Here we ask which of 16 crystals that contain phosphorus comes within 0.1 km/s of a transverse speed of sound of 1.9 km/s. Calculations with PET-OMat-S+D3(BJ) in UPET are run for one candidate after another. For each candidate, the mean nearest-neighbour distance is already known from earlier calculations. The values are collected in the following table.

```
candidate     structure  mean nearest-neighbour distance (Å)
InP                R-3m                                2.386
Cd2Ge2AsP3           C2                                2.400
Al4B3P7              Cm                                2.096
AlInBiP             R3m                                2.504
AlGaIn4As3P3         Cm                                2.475
Al2InSbP2          Imm2                                2.442
Mg2PI              R-3m                                2.714
In8As7P              R3                                2.618
Al3SbAsP             Cm                                2.440
In4Sb3P           P-43m                                2.691
Al5B2P7            Imm2                                2.171
AlInAsP            P3m1                                2.472
B4Sb2AsP          I-42m                                2.064
In4SbAs2P         P-42m                                2.634
Al4AsP3           P-43m                                2.377
AlGaInP3             Cm                                2.387
```

Among crystals that contain phosphorus, a larger mean nearest-neighbour distance usually goes with a lower transverse speed of sound, according to earlier results. This helps us decide which candidate to try next. The first candidate is Al4B3P7, and its transverse speed of sound comes out at 5.1 km/s. That is too high, so next we take a crystal with a larger mean nearest-neighbour distance: In4Sb3P, whose mean nearest-neighbour distance is 2.691 Å. It gives 1.9 km/s. This is the crystal we were looking for.